Worked solution: matching the pressure of Nb (bcc) by choice of volume per atom

Here I determine the volume per atom at which Nb (bcc) reaches a pressure of -4.2 GPa, within 1.0 GPa, by calculation with revPBE in VASP. Runs are only possible at 16.882, 17.615, 18.35, 18.428, 19.819 and 20.552 Å³.

A first run at 18.35 Å³ yields -0.3 GPa.

With the value too high, I use the fact that a smaller volume means a higher pressure and pick 18.428 Å³ next. This gives -3.6 GPa.

I am now within the tolerance of the target and stop after two runs.